This search covers 10 crystals that contain strontium. The target is a formation energy of -0.688 eV/atom, within 0.100 eV/atom. r2SCAN calculations in VASP are run for one candidate at a time. Earlier calculations give the volume per atom for every candidate. The following table lists them.

| candidate | volume per atom (Å³) |
|---|---|
| Rb2Sr8Si3S5 (Fmm2) | 31.6 |
| Sr3HfSn2O9 (Cmmm) | 13.6 |
| Rb5Sr2Bi3 (I4/mmm) | 47.7 |
| Sr3HfTa2O9 (Cmmm) | 13.4 |
| Sr4IBr7 (Cm) | 39.4 |
| SrP2C (R-3m) | 30.8 |
| Ba2Sr2ZrHf3O12 (P-1) | 14.1 |
| Ba2SrTi3O9 (Pm) | 12.6 |
| Sr3PbO4 (Pm-3m) | 17.3 |
| BaSr3S6 (Imm2) | 26.4 |

Among crystals that contain strontium, a larger volume per atom mostly goes with a higher formation energy. The search uses this rule to choose the next candidate.

The search begins with Sr4IBr7, which gives a formation energy of -2.461 eV/atom. The target is higher than this result. A candidate with a larger volume per atom is therefore chosen. Rb5Sr2Bi3, at 47.7 Å³, gives -0.694 eV/atom. This matches the target of -0.688 eV/atom within the tolerance. It is the crystal that was sought.